### Matching a wanted minimum direct gap within crystals that contain zirconium

The question is which of 11 crystals that contain zirconium has a minimum direct gap of 0.697 eV, within 0.010 eV. I calculated the minimum direct gap one candidate at a time with LDA in SIESTA. All geometries had been relaxed with r2SCAN+D3(BJ) before I ran these calculations.

The table below gives the known mean atomic mass of each candidate.

| candidate | structure | mean atomic mass (u) |
|---|---|---|
| ZrHf2Se5S | Cm | 97.2 |
| ZrHf4Se10 | C2/m | 106.3 |
| ZrS2 | CdI2 type | 51.8 |
| ZrHf2Se4S2 | Cm | 92.0 |
| ZrHfTiS6 | R3 | 56.7 |
| Zr2HfSnS8 | Cm | 61.3 |
| ZrPtS4 | P2/m | 69.1 |
| Zr2PtSnS8 | C2/m | 62.7 |
| ZrPtSe2S2 | Pm | 84.7 |
| ZrHfS4 | C2/m | 66.3 |
| Zr2Hf3Se7S3 | P3m1 | 91.1 |

Earlier results for crystals that contain zirconium suggest that the minimum direct gap is mostly smaller when the mean atomic mass is higher. That guided my choice.

I started with ZrHf2Se5S, which gives 0.634 eV. The value is too low, so ZrHf2Se4S2 is tried next for its lower mean atomic mass of 92.0 u. It gives 0.704 eV. This is the one, and the search ends here.